**Which of the crystals that contain molybdenum meets a Young's modulus target**

Question: which of 13 crystals that contain molybdenum has a Young's modulus of 205 GPa, within 7 GPa? The Young's modulus is calculated for one candidate at a time with SevenNet-0 in SevenNet. Candidates and their volume per atom from prior calculations:

```
candidate   structure  volume per atom (Å³)
Co6WMo          P-6m2                 11.58
TiCo6Mo        P4/mmm                 11.63
NbMo2       CdI2 type                 16.66
TiMoCN            R3m                 10.01
Hf3Mo3C2N4      P-3m1                 11.40
WMo2N        P6_3/mmc                 13.25
Al2RuMo5        P-4m2                 15.27
TaWMoN3            R3                 10.68
MoSiO4           Cmmm                  9.81
CrMo3N4          P2/m                  9.79
Nb2V2WMo         C2/m                 16.28
MoSnS4           Imma                 22.64
W2MoSi6          Immm                 13.68
```

Among crystals that contain molybdenum, those with a larger volume per atom have mostly had a lower Young's modulus in earlier results. The choice follows this trend. First candidate: Hf3Mo3C2N4, with a Young's modulus of 232 GPa. Since the value is above the target, TiCo6Mo follows, with its larger volume per atom of 11.63 Å³. It gives 148 GPa. Since the value is below the target, Co6WMo follows, with its smaller volume per atom of 11.58 Å³. It gives 202 GPa. This crystal meets the target within tolerance, found after three runs. End of search.